Finding a crystal with a chosen ionisation energy among films with (0001) faces

We search 15 films with (0001) faces for an ionisation energy of 6.74 eV, within 0.20 eV. Each candidate needs its own calculation. These use r2SCAN in VASP 6.6.1. Structure relaxation was done separately, with PBEsol. We start from known values. The table shows the band gap of each candidate, taken from earlier calculations.

<table>
<tr><th>candidate</th><th>crystal structure</th><th>film</th><th>band gap (eV)</th></tr>
<tr><td>SiO2(0001)</td><td>P3_121</td><td>5.5 Å</td><td>4.123</td></tr>
<tr><td>Al5InO9(0001)</td><td>–</td><td>13 Å, In at the surface</td><td>2.463</td></tr>
<tr><td>Na3P(0001)</td><td>P6_3/mmc</td><td>13.2 Å</td><td>0.915</td></tr>
<tr><td>GeO2(0001)</td><td>P3_221</td><td>7.6 Å</td><td>3.354</td></tr>
<tr><td>Ge15P2N18(0001)</td><td>–</td><td>8 Å, P at the surface</td><td>1.330</td></tr>
<tr><td>Si3N4(0001)</td><td>–</td><td>7 Å, N at the surface</td><td>2.362</td></tr>
<tr><td>Ge3N4(0001)</td><td>P6_3/m</td><td>4.6 Å</td><td>0.642</td></tr>
<tr><td>TiZnO3(0001)</td><td>R-3</td><td>13.8 Å</td><td>3.477</td></tr>
<tr><td>Na3Sb(0001)</td><td>P6_3/mmc</td><td>18.9 Å</td><td>1.036</td></tr>
<tr><td>Sc2O3(0001)</td><td>R-3c</td><td>9.4 Å</td><td>4.646</td></tr>
<tr><td>Ba9GaIn2N9(0001)</td><td>–</td><td>8 Å, In at the surface</td><td>0.907</td></tr>
<tr><td>CO2(0001)</td><td>P3_121</td><td>7.7 Å</td><td>6.010</td></tr>
<tr><td>Y2O3(0001)</td><td>P-3m1</td><td>5.8 Å</td><td>4.588</td></tr>
<tr><td>Te(0001)</td><td>P3_221</td><td>11.9 Å</td><td>0.349</td></tr>
<tr><td>Al2O3(0001)</td><td>P3_121</td><td>5.5 Å</td><td>4.145</td></tr>
</table>

For films with (0001) faces, earlier results link two properties. A larger band gap mostly comes with a higher ionisation energy. We pick candidates with this in mind.

First comes CO2(0001). The calculated ionisation energy is 9.68 eV. The last result is too high. We therefore try TiZnO3(0001), whose band gap of 3.477 eV is smaller. This gives 6.69 eV. The result is close enough to the target. This crystal is the answer.